Finding the strain along [001] under uniaxial stress that gives TaAlO4 (Cmc2_1) a chosen band gap

We want to find the strain along [001] under uniaxial stress at which TaAlO4 (Cmc2_1) has a band gap of 5.468 eV, give or take 0.030 eV. To do so, we run calculations with PBEsol0 in the unnamed plane-wave code. These calculations start from structures that had already been relaxed, using PBE rather than the method applied here. It helps to keep in mind that the calculations cover just -3, -1.5, 0, +1.5 and +3 %, and nothing beyond these settings.

The first run, at 0 %, gives 5.603 eV. Since the result lies above the target and one run says nothing about the trend, a second run follows at +3 %. The result is 5.844 eV. A straight line through the last two runs reaches the target at about -1.7 %. The nearest available setting is -1.5 %, which gives 5.456 eV. The target of 5.468 eV has now been reached closely enough, and the search finishes after three runs.

Here are the same runs again, set out in a table in the sequence in which they were done.

\begin{tabular}{lr}
\hline
strain (\%) & band gap (eV) \\
\hline
0 & 5.603 \\
3 & 5.844 \\
-1.5 & 5.456 \\
\hline
\end{tabular}